Among 12 niobium-doped crystals that contain carbon, a crystal with a change in volume per atom of 0.8 % is sought, with a tolerance of 0.1 %. Each candidate is calculated in turn, using PBEsol in VASP 6.6.1.

Earlier calculations provide the distance to the site's neighbours of the candidates. The following table summarises them.

| candidate | crystal structure | defect | mean distance to neighbours (Å) |
|---|---|---|---|
| Ta3WC2 | P3m1 | Nb-doped, cell of 24 atoms | 2.1724 |
| MoSiC2 | P-4m2 | Nb-doped, cell of 32 atoms | 2.0775 |
| Zr3HfC4 | Pm-3m | Nb-doped, cell of 32 atoms | 2.2877 |
| TiTa2C3 | I4/mmm | Nb-doped, cell of 30 atoms | 2.2252 |
| TiSiC2 | P6_3mc | Nb-doped, cell of 32 atoms | 2.0290 |
| Hf2Mo2C3 | R3m | Nb-doped, cell of 28 atoms | 2.1629 |
| Hf2TiCN2 | P-3m1 | Nb-doped, cell of 24 atoms | 2.2346 |
| Hf3TiAl2C2 | P3m1 | Nb-doped, cell of 32 atoms | 2.1691 |
| TaSiC2 | P3m1 | Nb-doped, cell of 48 atoms | 2.0777 |
| Ta3AlC2 | P6_3/mmc | Nb-doped, cell of 48 atoms | 2.2129 |
| ZrTiCN | P4/mmm | Nb-doped, cell of 32 atoms | 2.2590 |
| TiTa2MoC2 | P3m1 | Nb-doped, cell of 24 atoms | 2.1526 |

Earlier results for niobium-doped crystals that contain carbon point to a relation between distance to the site's neighbours and change in volume per atom. A larger distance to the site's neighbours mostly comes with a smaller change in volume per atom. The search is guided by this relation.

Beginning with Nb-doped Hf2TiCN2, the calculated change in volume per atom is -0.8 %. A result that is too low calls for a smaller distance to the site's neighbours. The candidate Nb-doped TiSiC2 has 2.0290 Å. It yields 0.8 %. Nb-doped TiSiC2 meets the target of 0.8 % with 0.8 %. The search ends after two runs.